We look for the pressure at which Al2Au (antifluorite) has a mean nearest-neighbour distance of 2.591 Å. A deviation of up to 0.002 Å is accepted. The calculations use PBEsol in GPAW. We can run calculations at the following settings only: 0, 1.5, 3 and 6 GPa.

The search starts at 0 GPa. The result is 2.603 Å. The current value is too high. From physics, pressure usually brings the atoms closer together. The search therefore moves to 1.5 GPa. This run gives 2.592 Å. The result lies within the tolerance. The search took two runs in total.